The 9 candidates are crystals that contain cadmium, and the aim is a volume per atom of 32.58 Å³ within 0.60 Å³. Calculations use r2SCAN+rVV10 in VASP 6.6.1, one candidate per run. The mean atomic mass of each candidate is already known and is listed below.

| candidate | structure | mean atomic mass (u) |
|---|---|---|
| CdS | zinc blende | 72.2 |
| MgCdSeS | Pmm2 | 61.9 |
| CdSnS2 | P4mm | 73.8 |
| ZrCd3 | Cu3Au type | 107.1 |
| CdSnTe2 | P4mm | 121.6 |
| CdPbTeSe | P3m1 | 131.5 |
| CdSnSe2 | P4mm | 97.3 |
| CdI2 | R-3m | 122.1 |
| Zn2CdSn3O6 | P4mm | 57.9 |

The choice was guided by earlier results for crystals that contain cadmium: where the mean atomic mass is higher, the volume per atom is mostly larger as well. A first calculation, for ZrCd3, gives 20.84 Å³. To bring the result up, CdPbTeSe is calculated next, with a higher mean atomic mass of 131.5 u. It gives 37.21 Å³. A linear estimate from the last two results places the target near a mean atomic mass of 124.6 u. The closest remaining candidate, CdI2 at 122.1 u, gives 36.12 Å³. Since the last value exceeds the target, a candidate with a lower mean atomic mass is chosen. CdSnTe2 (121.6 u) gives 32.94 Å³. The target of 32.58 Å³ is met by this crystal. The search is complete after four runs.